### Which biaxial strain in the (001) plane gives ZnF2 (rutile) the wanted maximum zone-centre phonon frequency without LO shift

This exercise finds the biaxial strain in the (001) plane giving ZnF2 (rutile) a maximum zone-centre phonon frequency without LO shift of 486.2 cm⁻¹, within 1.0 cm⁻¹. All runs are PET-OMAD-S calculations in UPET. The choice of settings is limited to 0, +0.8, +1.6 and +2.4 %.

We start at 0 % and obtain 501.9 cm⁻¹.

The first result, taken at an end of the range, was too high. This leaves only one direction open. Running with +0.8 % gives 493.6 cm⁻¹.

Fitting a straight line to the last two results puts the target near +1.51 %. The run at +1.6 %, the nearest setting, gives 485.6 cm⁻¹.

The result lies within the tolerance, and the target of 486.2 cm⁻¹ is met after three runs.

All runs from this section are collected in the following table in the order they were carried out.

\begin{tabular}{lr}
\hline
strain (\%) & max. phonon at Γ, no LO shift (cm⁻¹) \\
\hline
0 & 501.9 \\
0.8 & 493.6 \\
1.6 & 485.6 \\
\hline
\end{tabular}